**Finding the share of Si replaced by Ge that gives TaSi2 (P6_222) its wanted formation energy**

This search asks at which share of Si replaced by Ge TaSi2 (P6_222) reaches a formation energy of -0.4315 eV/atom, within 0.0100 eV/atom. MACE 0.3.16 with MACE-MPA-0 supplies the values. Only the settings 0, 16.7, 66.7, 83.3 and 100 % are available for a run, and the search stays within them.

At 66.7 %, the first calculation yields -0.2949 eV/atom. We need a second point, because the value is too high and one run does not show the way. At 100 % we get -0.2324 eV/atom. Since the value moves away from the target, the search continues on the other side at 16.7 % and finds -0.4291 eV/atom. This meets the target of -0.4315 eV/atom within the tolerance, after three runs in total.